To find the share of Mo replaced by Re that brings the density of Mo2SbS2 (P2_1/m) to 9.928 g/cm³ (within 0.200 g/cm³), I ran a series of MACE-MPA-0 calculations with MACE. The settings available are 0, 25, 50, 75 and 100 %. No other values can be run.

The run at 50 % is the starting point, and it yields 8.251 g/cm³. Too low, but a single run doesn't show the trend. A second run at 75 % gives 9.082 g/cm³. Right direction, not far enough yet. The run at 100 % gives 10.019 g/cm³. 100 % is the answer, with 10.019 g/cm³, reached in three runs.